Which of 13 crystals of four elements has a mean nearest-neighbour distance of 2.141 Å within 0.030 Å? Candidates calculated in turn with SevenNet-l3i5 using SevenNet.

Candidates with their known mean atomic mass:

| candidate | mean atomic mass (u) |
|---|---|
| KYNb2O6 (I-42m) | 40.98 |
| CoNi2TeO6 (R3) | 39.99 |
| NaLaTa2O6 (P4/mmm) | 61.98 |
| LiIn3P2Te2 (P-4m2) | 83.57 |
| La2TeSO2 (Aem2) | 78.25 |
| Mg4SiSnO8 (P3m1) | 26.57 |
| TaNbAsP (Pc) | 94.94 |
| GaInBN3 (P3m1) | 39.56 |
| Zn2CdHg3S6 (P3m1) | 86.44 |
| FeCoNi2B2 (Fmm2) | 42.30 |
| TiPbTeO2 (P4/mmm) | 82.93 |
| CrWCN (P3m1) | 65.46 |
| TaNbCN (P3m1) | 74.97 |

The choice of candidates relies on earlier results for crystals of four elements, in which a higher mean atomic mass has mostly come with a larger mean nearest-neighbour distance. Began with CoNi2TeO6, which gives 1.986 Å. This is too low, so the next candidate has a higher mean atomic mass: NaLaTa2O6, with 61.98 u. It gives 2.176 Å. Too high, so the search moves to a lower mean atomic mass. FeCoNi2B2, with 42.30 u, gives 2.127 Å. This crystal fits. No further candidates checked.